## Searching films that contain indium for a given ionisation energy

I wanted one of 10 films that contain indium with an ionisation energy of 4.78 eV, within 0.05 eV. The candidates were calculated one by one with PBEsol in VASP 6.6.1. The crystal structures were relaxed beforehand with a different method, PBE. The table below lists the band gap of each candidate, as known from earlier calculations.

| candidate | crystal structure | film | band gap (eV) |
|---|---|---|---|
| YSc2InN4(110) | – | 10 Å, In at the surface | 0.4 |
| In3SbP2(100) | I-4m2 | 4.4 Å | 1.0 |
| AlIn3P4(010) | Cm | 10.3 Å | 1.1 |
| AlInAsP(11-20) | R3m | 8.2 Å | 1.3 |
| LiInTe2(110) | I-42d | 13.8 Å | 1.6 |
| ScAl2InO6(001) | P2_1/c | 10.3 Å | 1.7 |
| YAl6In2N9(11-20) | – | 10 Å, Y at the surface | 1.4 |
| ScInN2(11-20) | R-3m | 9.9 Å | 0.4 |
| InSb(110) | – | 12 Å, Sb at the surface | 0.5 |
| In5Sb3P2(110) | – | 12 Å, P at the surface | 0.2 |

The earlier results for films that contain indium point to a trend: a larger band gap mostly goes along with a higher ionisation energy. That's what guides the choice here.

The first candidate is LiInTe2(110), and its ionisation energy comes out at 5.62 eV. That's above the target. Next is In3SbP2(100), whose band gap is smaller at 1.0 eV, and it gives 4.77 eV. In3SbP2(100) comes out at 4.77 eV, which is close enough to 4.78 eV. The search took two runs.